**Screening films that contain mercury by electron affinity**

Among 9 films that contain mercury, we look for one with an electron affinity of 4.79 eV, to within 0.04 eV. Candidates are calculated one after another with PBEsol in Quantum ESPRESSO 7.5. Previous calculations provide the mean nearest-neighbour distance of all candidates. They are collected in the following table.

| candidate | crystal structure | film | mean nearest-neighbour distance (Å) |
|---|---|---|---|
| HgCdSe2(11-20) | P3m1 | 6.5 Å | 2.593 |
| Hg2P3Cl(001) | C2/c | 11.2 Å | 2.399 |
| Hg2TeS(11-20) | R3m | 4.4 Å | 2.545 |
| Zn3Hg2SeS4(010) | Imm2 | 5.9 Å | 2.356 |
| Cd2Hg3Te3Se2(100) | Imm2 | 4.5 Å | 2.655 |
| Hg5Se2S3(11-20) | R3m | 4.2 Å | 2.474 |
| ZnHgO2(11-20) | P3m1 | 6.7 Å | 1.930 |
| HgTe(10-10) | P3_221 | 5.2 Å | 2.804 |
| Cd4HgTe5(100) | Imm2 | 4.6 Å | 2.746 |

The choice is guided by earlier results for films that contain mercury: in these, a larger mean nearest-neighbour distance mostly comes with a smaller electron affinity.

The first candidate is HgCdSe2(11-20). Its electron affinity comes out at 4.31 eV.

Too low, so a smaller mean nearest-neighbour distance is chosen: Hg2P3Cl(001), at 2.399 Å. Result: 4.81 eV.

The result is within the tolerance, so this is the crystal that was looked for.